The question here is at which strain along [1-100] under uniaxial stress the density of MoPb2 (P6_422) reaches 13.30 g/cm³, within 0.01 g/cm³. We answer it with PBEsol calculations in Quantum ESPRESSO. We can run the calculation at -2.25, -1.5, -0.75 and 0 %, and at no other setting.

The search begins at 0 %, with a result of 13.17 g/cm³.

The result so far is too low, and stretching a crystal usually lowers its density. On that basis the search continues with -0.75 %, which returns 13.21 g/cm³.

The last two points, joined by a straight line, suggest about -2.44 %. We take the nearest available setting, -2.25 %, which gives 13.30 g/cm³.

This is within the tolerance, so the search ends here.